## Tuning the density of WMoSi2Ge2 (C2/m) by biaxial strain in the (010) plane

Using UPET 0.3.1 with PET-OMAD-S, we search for the biaxial strain in the (010) plane giving WMoSi2Ge2 (C2/m) a density of 9.56 g/cm³, within 0.02 g/cm³. The available settings are -1.5, -0.75, 0, +0.75 and +1.5 %, and runs are limited to these.

Starting at 0 %, the calculation yields 9.46 g/cm³.

The value so far is too low. Since stretching a crystal usually lowers its density, the next run uses −0.75 %, which gives 9.56 g/cm³.

This lies within the tolerance of the target, so the search ends after two runs.